Finding the pressure that gives YSc2InO6 (R32) a target band gap

For YSc2InO6 (R32) we ask which pressure gives a band gap of 2.261 eV within 0.005 eV. The answer comes from a series of PBEsol calculations carried out in VASP 6.6.1. The available settings are 0, 4, 8 and 16 GPa, and no others can be used for a run.

At 0 GPa, the starting point, the result is 2.165 eV. The first run used a setting at one end of the range, and its value came out too low. That leaves only settings on one side, so the next run uses 4 GPa, which gives 2.193 eV. A linear estimate from the last two runs puts the target near 13.7 GPa. We run at 16 GPa, the closest available setting, and get 2.260 eV. Since this lies within the tolerance, we stop here.